Calculations with LDA in ABINIT determine the biaxial strain in the (001) plane at which the density of SiC (zinc blende) comes to 3.344 g/cm³, within 0.008 g/cm³. Calculations are available only at -3.6, -2.4, -1.2 and 0 %.

The first run, at 0 %, gives 3.290 g/cm³. The current value is too low. It is known that stretching a crystal usually lowers its density, so the search moves to -1.2 % and obtains 3.343 g/cm³. The result is within the tolerance, so the search stops here, after two runs.